At which pressure does the linear thermal expansion coefficient at 300 K of Ga2CdS4 (I-4) reach 7.2 ×10⁻⁶/K, within 0.1 ×10⁻⁶/K? I answer this with PBEsol calculations in VASP 6.6.1. Only the following settings can be used for a run: 0, 1.5, 3 and 6 GPa.

Starting at 0 GPa, I get 7.9 ×10⁻⁶/K. Because the first run, at the end of the range, gave a value that was too high, I could only move in one direction. I chose 3 GPa and obtained 6.3 ×10⁻⁶/K. A linear estimate from the last two runs puts the target near 1.3 GPa, so I run at 1.5 GPa, the closest setting available. It gives 7.2 ×10⁻⁶/K. That is within the tolerance, so the search stops here.

Below is the full list of runs described above, from first to last.

| pressure (GPa) | linear thermal expansion at 300 K (×10⁻⁶/K) |
|---|---|
| 0 | 7.9 |
| 3 | 6.3 |
| 1.5 | 7.2 |